The task is to find the biaxial strain in the (001) plane at which the density of ZrO2 (P4_2/nmc) reaches 6.04 g/cm³, within 0.02 g/cm³, using PET-OMAD-S calculations in UPET. Only the settings 0, +1.2, +2.4 and +3.6 % were available for the runs.

Starting at 0 %, the calculation gives 6.15 g/cm³. It is known that stretching a crystal usually lowers its density. With the current value too high, this points to +2.4 %, and the result there is 5.92 g/cm³. Drawing a straight line through the last two results puts the target at about +1.1 %. Of the available settings, +1.2 % is nearest, and it gives 6.04 g/cm³. This is within the tolerance, and the search ends after three runs.